The task is to bring the phonon-limited electron mobility at 300 K of AlSb (zinc blende) to 337.6 cm²/(V s), within 6.0 cm²/(V s), by changing the strain along [110] under uniaxial stress. Each run is a PBEsol calculation in Quantum ESPRESSO. Mobilities combine HSE06 bands (VASP) with GGA electron–phonon couplings (Quantum ESPRESSO). The choice is limited to -3, -1.5, 0, +1.5 and +3 %. A run at a setting in between is not possible.

We begin with +3 % and obtain 231.7 cm²/(V s). We started at an extreme setting. The value there is too low. This leaves settings on one side only. Next comes +1.5 %, with a result of 325.9 cm²/(V s).

We moved the right way but not far enough. At 0 % we get 340.7 cm²/(V s). This meets the target. The search is over after three runs. An interpolation between the runs puts exactly 337.6 cm²/(V s) at about +0.31 %.